Which of the crystals that contain tin has the wanted mean nearest-neighbour distance

Here we search 10 crystals that contain tin for a mean nearest-neighbour distance of 2.1915 Å, allowing 0.0300 Å. The calculations use rSCAN in VASP 6.6.1 and treat one candidate at a time. We already know the mean atomic mass of each crystal, and the table gives these values.

```
candidate,structure,mean atomic mass (u)
CaSnB2O6,R-3,27.6
CuAuSnBi,P3m1,147.1
SnPb2Se3,I4/mmm,128.3
HfSnO4,Cmmm,60.2
Ca2ZrSnO6,Fm-3m,38.6
Ba3Zr2SnO9,P-3m1,57.1
Ni3Ag2Sn2,C2/m,89.9
Nb2SnPb3O9,Pm,71.3
CaSnO3,cubic perovskite,41.4
Ti4PdPt3Si2Sn2,Cmm2,98.1
```

Among crystals that contain tin, a higher mean atomic mass has mostly gone together with a larger mean nearest-neighbour distance in earlier results. This helps us decide which candidate to try next.

We start the search with SnPb2Se3 and obtain 3.0288 Å.

This is too high, so we turn to a crystal with a lower mean atomic mass: CaSnO3, whose mean atomic mass is 41.4 u. It gives 2.1749 Å.

The result lies within the tolerance, which makes this the crystal sought. No further candidates need to be checked.